# Biaxial strain in the (111) plane and the band gap of SrTe (rock salt)

At which biaxial strain in the (111) plane does the band gap of SrTe (rock salt) reach 1.413 eV, within 0.007 eV? Calculations with LDA in GPAW answer this. The calculations can be done at 0, +1.2, +2.4 and +3.6 % only.

The search begins at +2.4 %, with a result of 1.370 eV.

This lies below the target. To learn which way to go, a second run follows at +1.2 %. It yields 1.416 eV.

The value falls within the tolerance. The search took two runs in all.

An interpolation between the runs gives about +1.28 % for exactly 1.413 eV.